## What strain along [110] under uniaxial stress gives ZnTe (zinc blende) the volume per atom we are after

To find the strain along [110] under uniaxial stress at which ZnTe (zinc blende) has a volume per atom of 29.21 Å³ (within 0.04 Å³), I did a series of PBE runs with the unnamed code. Bear in mind that the only settings available for runs are -4.5, -3, -1.5 and 0 %.

To begin with I did a run at 0 % and got 29.49 Å³. So far the value had come out too high. As stretching a crystal usually gives it more volume, the sensible next step was -1.5 %, and that run gave 29.29 Å³. That was the right direction but not far enough. Continuing to -3 % gave 29.07 Å³. None of the available settings gets within the tolerance. The target of 29.21 Å³ sits between the results for -3 % and -1.5 %, adjacent settings, and the better of them is -1.5 % with 29.29 Å³. A linear interpolation suggests the target would be reached at about -2.0 %.

Below is a summary of each run mentioned above, kept in the order I ran them.

| strain (%) | volume per atom (Å³) |
|---|---|
| 0 | 29.49 |
| -1.5 | 29.29 |
| -3 | 29.07 |